## Finding the strain along [010] under uniaxial stress that gives GaInO3 (Cm) a target effective hole mass

This workflow looks for the strain along [010] under uniaxial stress that brings the effective hole mass of GaInO3 (Cm) to 1.780 mₑ, with a tolerance of 0.004 mₑ. The calculations use r2SCAN in the unnamed code. Before these calculations, the structures had been relaxed with a different method, PBEsol. Calculations are possible at -2, -1, 0, +1 and +2 %. Settings in between these values are not covered.

A first run is made at 0 %. It gives 1.754 mₑ. The result lies below the target. With only one run, the direction is not yet known, so the next run is placed at +1 %. It gives 1.780 mₑ. This value matches 1.780 mₑ within the tolerance, which ends the search.